The question for this part of the work was at what biaxial strain in the (0001) plane the mean nearest-neighbour distance of C (P6_3/mmc) comes to 1.440 Å, within 0.001 Å. We answered it with rev-vdW-DF2 calculations in Quantum ESPRESSO 7.5. The set of settings we were able to run comprises -1, -0.5, 0, +0.5 and +1 % and nothing else.

At 0 %, the first calculation returned 1.425 Å. Since stretching a crystal usually moves its atoms apart, and the value found so far was too low, the search shifted to +1 %, where the result was 1.439 Å. Since this is within the tolerance, the search was complete.